## Search among crystals of space group F-43m for a target volume per atom

Question: which of 16 crystals of space group F-43m has a volume per atom of 13.91 Å³, within 0.30 Å³? The volume per atom is calculated with SevenNet-0 in SevenNet, one candidate at a time.

The table lists the mean atomic mass of all candidates, known beforehand.

```
candidate   mean atomic mass (u)
BaSrDyTaO6                  66.4
TaW2Mo                     161.1
MgBe4Cu                     20.6
LiYRhSb                     80.1
SrMgHfTiO6                  43.4
InCu4Au                     94.3
CrFeCoGe                    59.9
LiCoIrSi                    71.5
MgIn4CdO8                   51.7
RbKHfCl6                    57.3
BaSrZrSnO6                  53.1
SrZrSnPbO6                  60.1
KSrZrBiO6                   52.3
BeFeNiSi                    37.9
TaNbCr4                     80.3
NaCaHfNbO6                  43.0
```

For crystals of space group F-43m, mean atomic mass and volume per atom mostly rise together: a higher mean atomic mass, a larger volume per atom. This guides which candidate comes next.

MgBe4Cu is calculated first. It gives 10.11 Å³.

Too low. Next is a crystal with a higher mean atomic mass, SrMgHfTiO6 at 43.4 u. Result: 12.79 Å³.

The last two results, joined by a straight line, point to a mean atomic mass of about 52.9 u. BaSrZrSnO6, at 53.1 u, is the closest left. It gives 14.67 Å³.

Linear estimate: a mean atomic mass of about 49.2 u. Nearest remaining candidate: MgIn4CdO8, with 51.7 u. Result: 13.93 Å³.

This is the crystal searched for. The search ends.